Finding the biaxial strain in its plane that gives ZrSnF6 (single layer) a chosen film height

This section looks for the biaxial strain in its plane that gives ZrSnF6 (single layer) a film height of 4.393 Å, allowing a tolerance of 0.005 Å. The calculations were carried out with PET-OMat-S+D3(BJ) in UPET. The calculations were limited to the settings -1, -0.5, 0, +0.5 and +1 %. Any answer therefore refers to one of these values rather than to a point in between.

The first run, at 0 %, gives 4.444 Å. This is too high. One result is not enough to tell which way to move, so a second run was done at -0.5 %, and it gives 4.470 Å.

A straight line through the last two runs reaches the target at about +0.98 %. The nearest available setting is +1 %, which gives 4.393 Å. As this falls within the tolerance, no further runs were needed.